Finding the share of Br replaced by Cl at which MgBr2 (CdI2 type) reaches a given maximum zone-centre vibration frequency

In this exercise we look for the share of Br replaced by Cl at which MgBr2 (CdI2 type) has a maximum zone-centre vibration frequency of 350 cm⁻¹, within 2 cm⁻¹. The calculations are done with PBE+D3(BJ) in VASP 6.6.1. Runs are available only at 0, 25, 75 and 100 %, and no intermediate settings may be used.

Starting at 25 %, we find 316 cm⁻¹.

We are below the target and do not yet know the direction to move in, so we calculate at 0 % as well and get 304 cm⁻¹.

From a linear estimate through the last two runs, the target should lie near 96 %. The closest setting on offer is 100 %, which gives 350 cm⁻¹.

This falls within the tolerance, and with it the search ends after three runs in all.